**On the pressure required for a specified volume per atom in Cd2Sn2TeS3 (Pmmm)**

At which pressure does the volume per atom of Cd2Sn2TeS3 (Pmmm) come to 23.1 Å³, within a tolerance of 0.1 Å³? Calculations with WC, carried out in SIESTA, are used to answer this. Runs were possible at 0, 1, 2, 3 and 4 GPa only, and the discussion below is confined to these settings.

As a starting point, the calculation at 0 GPa gives 23.8 Å³.

At 2 GPa, the calculation gives 23.1 Å³. This setting was selected because the preceding value was too high and because pressure lowers the volume per atom.

As this value is within the tolerance of the target, the search is concluded, having required two runs in total.